### Finding the biaxial strain in the (100) plane at which AlIn3N4 (Pm) reaches a given mean nearest-neighbour distance

At which biaxial strain in the (100) plane would the mean nearest-neighbour distance of AlIn3N4 (Pm) come to 2.0298 Å, within 0.0010 Å? This was determined by PET-OMat-S calculations in UPET 0.3.1. The set of settings at which runs could be made was restricted to -1.5, -0.75, 0, +0.75 and +1.5 %.

At 0 %, the first run gave 2.0389 Å. The current value was too high, and stretching a crystal usually moves its atoms apart. Accordingly, −1.5 % was chosen as the next setting. Its run gave 2.0262 Å. The last two runs, joined by a straight line, pointed to about −1.07 %. At −0.75 %, the closest available setting, the result was 2.0324 Å. The search ended without a setting that met the tolerance. The target of 2.0298 Å lay between the results for the neighbouring settings −1.5 % and −0.75 %, but neither was close enough. The closer of the two was −0.75 %, with 2.0324 Å. A straight line between the two results reached the target at about −1.06 %.